### Search among crystals of three elements for a given band gap

Calculations with G0W0@PBE in VASP were made for one candidate after another, to find among 10 crystals of three elements one with a band gap of 1.37 eV within 0.20 eV. The geometries used here came from an earlier relaxation with PBEsol. The candidates and their known values of mean atomic mass were as follows.

```
candidate         structure  mean atomic mass (u)
K3TaO8                I-42m                  35.5
YCuO2              P6_3/mmc                  46.1
SrZrO3                 P4mm                  45.4
NbGaO4                P-4m2                  37.8
ZrHfO4                 R-3m                  55.6
AlBiO3     cubic perovskite                  56.8
LiSbSe2                P3m1                  71.7
MgCdF4                 Cmmm                  35.5
RbLiS                P4/nmm                  41.5
Ga4As3P                Pmm2                  66.8
```

For crystals of three elements, earlier results showed that the band gap was mostly smaller where the mean atomic mass was higher. The search made use of this. The search started with AlBiO3, for which the result was 2.16 eV. A result that high called for a higher mean atomic mass. The next candidate, Ga4As3P, with a mean atomic mass of 66.8 u, gave 1.60 eV. From the last two results, a straight line gave a mean atomic mass of roughly 70.9 u for the target. LiSbSe2, with 71.7 u, was nearest among those left and gave 0.61 eV. The search ended without a match. From the results so far and the rule that guided the search, the wanted crystal was expected to have a mean atomic mass between 66.8 u and 71.7 u, but none of the untried candidates fell in that range. The closest result was that of Ga4As3P, at 1.60 eV.